The target is an effective electron mass of 0.61 mₑ, within 0.02 mₑ, among 8 crystals of two elements. Each candidate's effective electron mass is calculated in turn with PBEsol in ABINIT.

Below is the minimum direct gap of each candidate, taken from earlier calculations.

```
candidate    structure  minimum direct gap (eV)
GeO2              Ima2                      3.8
SiO2              Ima2                      6.0
Si5Sn3           P-43m                      0.5
ZnTe       zinc blende                      1.3
GeO2          P4_2/mnm                      1.6
HfO2            P3_121                      4.6
CO2               Ima2                      7.2
BaSe         rock salt                      2.0
```

In earlier results for crystals of two elements, the effective electron mass was mostly larger where the minimum direct gap was larger. I took this as the guide for the search. The search begins with BaSe, whose effective electron mass is 0.38 mₑ. That is too low, so the next candidate has a larger minimum direct gap: HfO2, at 4.6 eV. It gives 0.61 mₑ. This is the crystal I was looking for, so the search ends here.